The search covers 12 crystals of space group P4/mmm that contain phosphorus and looks for a mean nearest-neighbour distance of 2.72 Å, allowing 0.02 Å. Candidates are calculated singly with PBE, using Quantum ESPRESSO.

For all candidates the mean atomic mass is known in advance, as the following table shows.

```json
[
  {"candidate": "MgCuPCl", "mean atomic mass (u)": 38.57},
  {"candidate": "Ti2PN", "mean atomic mass (u)": 35.18},
  {"candidate": "Mg2SnPCl3", "mean atomic mass (u)": 43.52},
  {"candidate": "MgVPI", "mean atomic mass (u)": 58.28},
  {"candidate": "NaLaPI", "mean atomic mass (u)": 79.94},
  {"candidate": "Ca2SnPCl3", "mean atomic mass (u)": 48.03},
  {"candidate": "Na2PbPN", "mean atomic mass (u)": 59.63},
  {"candidate": "GaInP2", "mean atomic mass (u)": 61.62},
  {"candidate": "LuScP2", "mean atomic mass (u)": 70.47},
  {"candidate": "B2PN", "mean atomic mass (u)": 16.65},
  {"candidate": "Al2AsP", "mean atomic mass (u)": 39.96},
  {"candidate": "Li2PbPN", "mean atomic mass (u)": 53.21}
]
```

Earlier results for crystals of space group P4/mmm that contain phosphorus indicate that a higher mean atomic mass mostly goes with a larger mean nearest-neighbour distance, and the workflow uses this to choose among the candidates.

The first calculation, for Na2PbPN, yields 2.50 Å. With the last result too low, LuScP2 is chosen next for its higher mean atomic mass of 70.47 u. Its calculation gives 2.71 Å. With this value the crystal meets the requirement, and no further candidates need to be calculated.